At which share of Ga replaced by Al does the volume per atom of GaP (zinc blende) reach 20.253 Å³, to within 0.004 Å³? Calculations with PBE+D4 in CP2K answer the question. The available runs cover 0, 25, 50, 75 and 100 % and nothing in between.

A first run at 25 % returns 20.206 Å³. The result lies below the target, and one run cannot tell whether to raise or lower the setting. A second run at 50 % probes this and gives 20.231 Å³. A linear estimate from the last two results points to about 72 %. We run the nearest available setting, 75 %, and get 20.251 Å³. This lies close enough to the target to end the search.